Which of 13 crystals of space group Fmmm has a density of 15.46 g/cm³, within 0.50 g/cm³? I calculate the density with PBE in CP2K 2026.2, one candidate at a time. For every candidate I already know the mean atomic mass, as the following table shows.

```
candidate	mean atomic mass (u)
SiGeO4	27.45
NbW2	153.53
WMo2	125.25
VW2Si6	65.24
SrCa3As2H2	44.96
Cs2Ni3Se4	84.20
CaPd2Si2	61.82
ReMo2	126.04
W2Mo	154.54
Ta2Al9W	65.71
Ba2ZrHf2TiPb2O12	68.86
TiTa2Al9	54.38
GaInTeSe	97.78
```

For crystals of space group Fmmm, earlier results suggest that the density is mostly higher where the mean atomic mass is higher. I let this guide the search.

My first calculation is for CaPd2Si2, and it gives 5.78 g/cm³. The result lies below the target. Next I take NbW2, with a higher mean atomic mass of 153.53 u, and obtain 15.29 g/cm³. This is the crystal I was looking for, so the search ends here.